We look for the pressure that brings the volume per atom of AlCu3 (Fm-3m) to 11.3 Å³, within 0.1 Å³, using PBEsol calculations in the unnamed code. Only the settings 0, 5, 10, 15 and 20 GPa are available for calculation.

At 15 GPa, the calculation returns 11.0 Å³. So far the result is too low, and physics points the way: pressure lowers the volume per atom. The search therefore tries 10 GPa and obtains 11.3 Å³. This one is within the tolerance, and the search finishes.